**Matching a wanted maximum zone-centre phonon frequency without LO shift among crystals of space group Pmmm**

Which of 12 crystals of space group Pmmm has a maximum zone-centre phonon frequency without LO shift of 277 cm⁻¹, within 30 cm⁻¹? To find out, the maximum zone-centre phonon frequency without LO shift is calculated with PBEsol in Quantum ESPRESSO, one candidate at a time. What is known in advance is the mean atomic mass of each candidate, given in the following table.

\begin{tabular}{lr}
\hline
candidate & mean atomic mass (u) \\
\hline
Ti2SiSnO8 & 30.88 \\
Sc2AlInN4 & 35.97 \\
Si3GeO8 & 23.74 \\
CsGeI2Br & 107.85 \\
Co3Ag & 71.17 \\
TiTaGe2 & 93.52 \\
TiVGe2 & 61.02 \\
Mg3ZnO4 & 25.29 \\
Sc3AlN4 & 27.23 \\
MgAgHBr2 & 58.60 \\
LiLaCdSb2 & 100.36 \\
TiTaCu2 & 88.98 \\
\hline
\end{tabular}

Among crystals of space group Pmmm, a higher mean atomic mass has mostly gone with a lower maximum zone-centre phonon frequency without LO shift in earlier results, and the search uses this to pick candidates.

1. For Ti2SiSnO8, the first candidate, the result is 860 cm⁻¹.
2. The result lies above the target. We move to a crystal with a higher mean atomic mass, Co3Ag (71.17 u), and get 269 cm⁻¹.

That matches the target of 277 cm⁻¹ within the tolerance, so the search ends with this crystal.